Searching crystals of space group C2/m for a crystal with the wanted minimum direct gap

Among 12 crystals of space group C2/m, I look for one with a minimum direct gap of 0.37 eV, within 0.06 eV, calculating one candidate at a time with PBEsol in FLEUR. These values use structures that I first relax with r2SCAN. I start from the known mean atomic mass of the candidates, listed here.

| candidate | mean atomic mass (u) |
|---|---|
| Pb4TeSe2S | 143.30 |
| MgZnO2 | 30.42 |
| Zn3SiGe2N6 | 37.79 |
| Mg5ZnS6 | 31.61 |
| Li2ScBiS4 | 49.51 |
| Li2ScAsS4 | 32.75 |
| Ge3SnTe4 | 105.88 |
| Sc2AlInN4 | 35.97 |
| TiPt2SnS8 | 67.77 |
| YSc4InN6 | 38.97 |
| NaAuO2 | 62.99 |
| Li2ScSbS4 | 38.60 |

Earlier results for crystals of space group C2/m show that those with a higher mean atomic mass mostly have a smaller minimum direct gap, and I use that to guide the choice.

My first calculation is for Mg5ZnS6 and gives 2.12 eV. Since the result lies above the target, I pick Pb4TeSe2S, whose mean atomic mass is higher at 143.30 u. It gives 0.43 eV. This meets the target 0.37 eV within the tolerance, and the search ends with this crystal.